Goal: one of 12 crystals that contain barium with a band gap of 2.4 eV, within 0.2 eV. Candidates are calculated singly with HSE06 in VASP. The geometries come from a prior relaxation carried out with PBE. I start from the known mean atomic mass of the candidates, listed here.

```
candidate,mean atomic mass (u)
BaMgTeS (R3m),80
BaSrZr2Te6 (P-6m2),117
BaSrZr2O6 (I4mm),50
BaSrTi2O6 (Imm2),42
BaYbPI (R3m),117
Ba3Ta2CdO9 (P-3m1),69
BaGeF6 (R-3m),40
Ba3Zn2As4 (C2/m),94
Ba2LaNbO6 (C2/m),60
BaSe2 (C2/c),98
Ba3ZrTi2O9 (Amm2),50
Ba2CaPbO (P4/mmm),108
```

Earlier results for crystals that contain barium show that those with a higher mean atomic mass mostly have a smaller value of band gap. I use this to choose the next candidate.

First I calculate Ba3Zn2As4 and get 0.0 eV.

Too low, so I move to a lower mean atomic mass and pick Ba3Ta2CdO9 (69 u). The result is 4.9 eV.

A linear estimate from the last two results gives a mean atomic mass of roughly 82 u. The closest remaining candidate is BaMgTeS (80 u), which yields 2.5 eV.

This is the crystal I was looking for, so the search ends here.